# MgZnSeS (P3m1): setting the lattice parameter c by changing the pressure

This search looks for the pressure at which the lattice parameter c of MgZnSeS (P3m1) comes to 13.030 Å, within 0.020 Å. Each run uses r2SCAN in VASP. Only the values 0, 1.5, 3 and 6 GPa can be sampled in the calculations.

The first run, at 3 GPa, gives 12.934 Å. The value is too low at this point. We moved to 0 GPa, since pressure usually shortens the lattice parameters. The new value is 13.117 Å. A linear estimate from the last two runs puts the target near 1.4 GPa. The closest setting is 1.5 GPa. It gives 13.024 Å. The result is within the tolerance, so the search stops. In total we made three runs.